## On the strain along a shortest lattice vector under uniaxial stress needed for a given minimum direct gap in InSe (single layer)

For InSe (single layer), the aim is a minimum direct gap of 1.63 eV, within 0.01 eV, and the strain along a shortest lattice vector under uniaxial stress needed for it is sought through calculations with PBEsol in Quantum ESPRESSO. Runs could be performed at -0.8, 0, +0.8 and +1.6 % and at no other settings.

The first run, at −0.8 %, gives 1.78 eV. With the first run placed at the extreme end of the range and its result too high, the search could only move in one direction. 0 % was therefore tried next, giving 1.73 eV.

Drawing a straight line through the last two results puts the target near +1.60 %, so the next run is at +1.6 %, the closest setting available. It gives 1.63 eV. Since this is within the tolerance of the target value, the search was complete after three runs.

In the table that follows, the runs discussed above are given in chronological order.

| strain (%) | minimum direct gap (eV) |
|---|---|
| −0.8 | 1.78 |
| 0 | 1.73 |
| 1.6 | 1.63 |